**Shear strain between [110] and [001] and the minimum direct gap of Li2S (antifluorite)**

At which shear strain between [110] and [001] does the minimum direct gap of Li2S (antifluorite) reach 4.09 eV, within 0.01 eV? Calculations with PBEsol in VASP answer this. The available settings are 0, +1.5, +3 and +4.5 %. No others can be used.

We start at 0 %. The result is 4.22 eV.
The search started from an extreme setting. That run gave a value that was too high. All remaining settings therefore lie on one side. The next choice was +1.5 %, which gave 4.19 eV.
The last step went the right way but not far enough. So the next run is at +4.5 %, further on. It gives 4.09 eV.
This meets the target of 4.09 eV within the tolerance. The search ends after three runs.